For Ni4W (I4/m), we look for the share of Ni replaced by Pt at which the longitudinal speed of sound comes to 4.838 km/s, allowing a deviation of 0.030 km/s. Each run uses PBEsol in the unnamed code. Calculations are available only at the following settings: 25, 50, 75 and 100 %.

Starting at 50 %, the calculation yields 5.025 km/s.

Because the result is too high and one run gives no direction, we add a run at 100 %, which yields 4.721 km/s.

Fitting a straight line to the last two results puts the target at roughly 81 %. Running at 75 %, the nearest setting, gives 4.836 km/s.

That value lies close enough to the target of 4.838 km/s, and the search stops after three runs.